### A search over strain along [110] under uniaxial stress for a chosen volume per atom of TbAs (rock salt)

Calculations with MACE-MPA-0 in MACE were used to determine at which strain along [110] under uniaxial stress the volume per atom of TbAs (rock salt) came to 25.239 Å³, within 0.009 Å³. The calculations were restricted to the settings -0.5, 0, +0.5 and +1 %, and no other values were accessible.

The search began at +0.5 %, which gave 25.177 Å³. The result up to this point had been too low. As stretching a crystal usually gives it more volume, +1 % lay on the side that should correct this, and it gave 25.237 Å³. This was within the tolerance, and the search ended there.